The task is to find the biaxial strain in the (100) plane at which the volume per atom of NiPdPt2Si4 (Pm) reaches 14.792 Å³, within 0.040 Å³. MACE-MPA-0 calculations in MACE provide the answer. The available runs cover -2.4, -1.2, 0, +1.2 and +2.4 % and no settings in between.

Starting at 0 %, the result is 14.360 Å³.

The current result is too low, and stretching a crystal usually gives it more volume. The search therefore tries +2.4 % next and obtains 14.765 Å³.

This lies within the tolerance around the target of 14.792 Å³, so the search stops after two runs.